For Sr2CuWO6 (I4/m), which biaxial strain in the (100) plane gives a strain normal to the plane of 1.107 % within 0.100 %? Calculations with r2SCAN in VASP answer this. The calculations cover -1.5, -0.75, +0.75 and +1.5 %. No other settings are available.

First run, at +0.75 %: -0.538 %.

The last result was too low. The next step follows because a crystal that is stretched in a plane usually gets thinner across it. It is -1.5 %, which gives 1.161 %. The result is close enough to 1.107 %. The search ends here, after two runs.